We have 12 crystals that contain phosphorus. We want one whose Young's modulus is 52.02 GPa, give or take 9.00 GPa. The Young's modulus comes from r2SCAN calculations in VASP, one crystal after another.

Earlier calculations give the formation energy of each candidate:

| candidate | formation energy (eV/atom) |
|---|---|
| In3AgP2Te2 (P-4m2) | −0.35 |
| Ga4PN3 (P-43m) | −0.42 |
| In2BiP (P-4m2) | −0.14 |
| InBP2 (R3m) | 0.07 |
| AlIn3P4 (P-43m) | −0.46 |
| InP (rock salt) | −0.09 |
| In4GeP2Te (I-42m) | −0.28 |
| MoP (Pnma) | −0.60 |
| NiP2 (Pa-3) | −0.42 |
| Ga2AsP (Pmn2_1) | −0.48 |
| Cu3PSe4 (P-43m) | −0.18 |
| Be2SiGeP4 (I-4) | −0.40 |

In crystals that contain phosphorus, formation energy and Young's modulus mostly move in opposite directions: a higher formation energy goes with a lower Young's modulus. Earlier results show this, and we use it here.

The first candidate is Be2SiGeP4. Its Young's modulus comes out at 175.91 GPa.

Above the target. Next candidate: In2BiP, with a higher formation energy of −0.14 eV/atom. Result: 56.59 GPa.

This is the crystal we wanted. It took two runs.